Matching a set band gap within a group of crystals that contain lithium

The search looks among 12 crystals that contain lithium for one with a band gap of 3.6 eV, within 0.1 eV. Each candidate is calculated in turn with PBEsol in Quantum ESPRESSO. The following table shows the volume per atom for each candidate, taken from earlier calculations.

| candidate | structure | volume per atom (Å³) |
|---|---|---|
| LiLaSO | P4/nmm | 17.065 |
| LiGePO4 | I-4 | 13.495 |
| Li4Ta3NbO12 | R3 | 10.493 |
| NaLi2CuO2 | I4mm | 11.503 |
| LiZn2 | P6/mmm | 14.164 |
| Li6BrClO2 | P4/mmm | 11.768 |
| CsLiH2O2 | Pm | 15.178 |
| LiPd2Sn | Heusler | 15.272 |
| LiSnPb2 | Heusler | 26.148 |
| Li2CN2 | I4/mmm | 11.633 |
| KLiTa2O6 | R32 | 11.963 |
| LiAgCl2 | P4/mmm | 19.066 |

Among crystals that contain lithium, a larger volume per atom mostly goes with a smaller band gap, according to earlier results. The search made use of this.

The search begins with LiPd2Sn, which gives 0.0 eV. This is too low. A crystal with a smaller volume per atom is next. This is NaLi2CuO2, with a volume per atom of 11.503 Å³. It gives 2.4 eV. This falls short of the target. Li4Ta3NbO12 is chosen next, since its volume per atom of 10.493 Å³ is smaller. The result is 3.6 eV. This crystal is the one sought. The search needed three runs in total.